For WTeO6 (R-3), the volume per atom depends on the biaxial strain in the (0001) plane. This search finds the biaxial strain in the (0001) plane that gives a volume per atom of 13.48 Å³, within 0.03 Å³. The calculations are done with PET-OMat-S in UPET. The available settings are limited to 0, +1, +2 and +3 %.

A first calculation is made at 0 %. It returns 12.88 Å³. The current value is too low. It is known that stretching a crystal usually gives it more volume. The search therefore moves to +2 %, which gives 13.26 Å³.

The linear estimate through the two latest points is +3.2 %. Rounded to an available setting, this is +3 %. The calculation there gives 13.46 Å³. The result is close enough to the target. The search finishes after three runs.